**Search over thickness of a film with (001) faces for a target band gap in BaBr2 (Pnma)**

The aim is to determine the thickness of a film with (001) faces for which BaBr2 (Pnma) attains a band gap of 4.998 eV, within a tolerance of 0.030 eV. The calculations are carried out in GPAW 26.7.0 with r2SCAN. Calculations are available only at the following settings: 4.9, 9.9, 14.8 and 19.7 Å.

A first calculation at 9.9 Å returns 5.235 eV.
As the result exceeds the target and the direction of change is not yet known, a further run follows at 14.8 Å, giving 5.005 eV.
The deviation from the target is within the tolerance, and the search stops here.